**CdCO3 (R-3c): adjusting pressure to obtain a required band gap**

The band gap of CdCO3 (R-3c) is to be brought to 3.125 eV, within 0.040 eV, by adjusting the pressure. All runs use PBEsol in VASP. The runs were restricted to 0, 3, 6 and 12 GPa, and no other settings can be evaluated.

The search begins at 0 GPa, which gives 2.763 eV. An extreme setting was used for the first run, and the resulting value fell short of the target. The remaining settings all lie on one side of it. Of these, 6 GPa came next and gave 3.044 eV. Moving further in the same direction, the next run is made at 12 GPa, with the result 3.242 eV. Between 6 GPa and 12 GPa, two neighbouring settings, the result passes through the target of 3.125 eV. Neither setting, however, gives a value within the tolerance, so the search finds no match. The nearest value is 3.044 eV, obtained with 6 GPa. Interpolating linearly gives an estimate of about 8.5 GPa for the target.